We are looking among 12 crystals that contain tellurium for one with a band gap of 2.3 eV, give or take 0.1 eV. Candidates are calculated one by one with HSE06 in VASP.

For each candidate, the volume per atom from earlier calculations is listed below.

| candidate | structure | volume per atom (Å³) |
|---|---|---|
| BaTe | rock salt | 44.1 |
| SrTe | zinc blende | 51.7 |
| HfTe2 | CdI2 type | 30.8 |
| HgTe | zinc blende | 35.7 |
| Rb2Te | antifluorite | 52.1 |
| SrTe | rock salt | 37.7 |
| PbTe | rock salt | 34.5 |
| SnTe | rock salt | 31.9 |
| BaTe | P6_3/mmc | 54.1 |
| BaTe | CsCl type | 38.2 |
| SnTe | CsCl type | 28.9 |
| BeTe | zinc blende | 22.4 |

Earlier work on crystals that contain tellurium gives a useful rule of thumb: larger volume per atom, mostly larger band gap. That is what steers the next pick. For the first candidate, SnTe (CsCl type), the band gap is 0.0 eV. That is too low, so we move to a crystal with a larger volume per atom: BaTe (rock salt), at 44.1 Å³. It gives 2.3 eV. The search is done, since this crystal is the match. Total: two runs.